Among 15 ruthenium vacancies, the one with a defect formation energy of 2.508 eV, within 0.100 eV, is sought. The defect formation energy is calculated for one candidate at a time, with PBE in Quantum ESPRESSO.

Earlier calculations give the following values of outward shift of the neighbours for the candidates.

```
candidate    crystal structure                                       defect  mean outward shift of neighbours (Å)
AlAgRhRu                 F-43m                 Ru vacancy, cell of 31 atoms                                 −0.11
RuO2                  P4_2/mnm                 Ru vacancy, cell of 23 atoms                                  0.19
Al2Ru                   I4/mmm                 Ru vacancy, cell of 26 atoms                                 −0.03
Ru6WMo                   P-6m2   Ru vacancy (site 2 of 2), cell of 23 atoms                                 −0.01
Al4CuRu                   R-3m                 Ru vacancy, cell of 23 atoms                                  0.01
AlCuRu            half-Heusler                 Ru vacancy, cell of 23 atoms                                 −0.79
ScRuP                    P-62m                 Ru vacancy, cell of 26 atoms                                 −0.01
NiRuSi2                 Pmn2_1                 Ru vacancy, cell of 31 atoms                                 −0.11
TiTaRu2                Heusler                 Ru vacancy, cell of 31 atoms                                 −0.08
RhRu                      R-3m                 Ru vacancy, cell of 31 atoms                                 −0.02
Al6NiRh2Ru3               Immm  Ru vacancy (14-fold site), cell of 23 atoms                                 −0.02
NbAlRu2                Heusler                 Ru vacancy, cell of 31 atoms                                 −0.06
ZrRu                 CsCl type                 Ru vacancy, cell of 31 atoms                                 −0.05
RuGe                     P2_13                 Ru vacancy, cell of 31 atoms                                 −0.06
Ru                         hcp                 Ru vacancy, cell of 35 atoms                                  0.00
```

Earlier results are available for ruthenium vacancies. They show that those with a larger outward shift of the neighbours mostly have a higher defect formation energy, and the candidates are chosen accordingly.

A first calculation is made for the Ru vacancy in Al6NiRh2Ru3. It gives 1.500 eV. Too low a value is found. Next comes the Ru vacancy in RuO2, whose outward shift of the neighbours is larger, at 0.19 Å. The result is 2.553 eV. This crystal is accordingly the one looked for, and no further crystals are examined.